# Setting the volume per atom of Al2SbAs (P-4m2) by means of strain along [110] under uniaxial stress

Runs with PET-MAD-S 1.6 in UPET 0.3.1 are used to find the strain along [110] under uniaxial stress at which Al2SbAs (P-4m2) reaches a volume per atom of 26.186 Å³. A deviation of up to 0.020 Å³ is accepted. Calculations are available only at -2, -1, 0, +1 and +2 %.

Run 1 is at 0 % and gives 26.138 Å³. A result that is too low calls for a change of setting. The change is chosen because stretching a crystal usually gives it more volume. +2 % is taken next. It yields 26.322 Å³. Between 0 % and +2 % the value passes the target. The next run is placed at +1 %. It gives 26.232 Å³. No setting meets the tolerance. The target of 26.186 Å³ falls between the results for 0 % and +1 %. These two settings are neighbours. +1 % comes closest, at 26.232 Å³. Linear interpolation puts the target at about +0.5 %.